## Finding the biaxial strain in the (110) plane that gives BaTi2PbO6 (P4/mmm) the wanted volume per atom

For BaTi2PbO6 (P4/mmm), we search for the biaxial strain in the (110) plane that gives a volume per atom of 12.45 Å³, within 0.03 Å³. Each run uses MACE-MPA-0+D3(BJ) in MACE. We pick the answer from -1, 0, +1 and +2 %, because those are the only settings we can run.

At 0 %, the first calculation yields 12.60 Å³. The current value is too high. Physics tells us that stretching a crystal usually gives it more volume. On that basis we pick −1 % next and get 12.44 Å³. That is close enough to the target of 12.45 Å³, and the search ends.